We calculate the maximum atomic spin moment of FeCo3 (C2/m) with PBEsol in GPAW 26.7.0 at several values of the biaxial strain in the (001) plane until it equals 2.383 μB within 0.009 μB. Runs are possible only at -2.4, -1.2, 0, +1.2 and +2.4 %.

At 0 %: 2.436 μB.

Too high, but which way to go is not yet known. At +2.4 %: 2.508 μB.

That went the wrong way, so -1.2 % is tried instead and gives 2.403 μB.

The last two runs, joined by a straight line, point to about -1.9 %. At -2.4 %, the closest available, the result is 2.360 μB.

The search ends without a match. The results for -2.4 % and -1.2 % enclose 2.383 μB, yet both miss the tolerance, -1.2 % being closer with 2.403 μB. A straight line gives about -1.8 %.

In order, the runs were as follows.

```
strain (%),max. spin moment of an atom (μB)
0,2.436
2.4,2.508
-1.2,2.403
-2.4,2.360
```